# Choosing the strain along [100] under uniaxial stress to tune the volume per atom of Na4Ag4TeSe2S (I4mm)

Using GPAW 26.7.0 and LDA, we sought the strain along [100] under uniaxial stress at which the volume per atom of Na4Ag4TeSe2S (I4mm) comes to 20.512 Å³, with a tolerance of 0.008 Å³. The possible settings are -0.8, 0, +0.8 and +1.6 %, and no others.

A first calculation at 0 % yields 20.564 Å³. The value so far is too high. Since stretching a crystal usually gives it more volume, the next setting is −0.8 %, which gives 20.512 Å³. The result is within tolerance, which ends the search after two runs.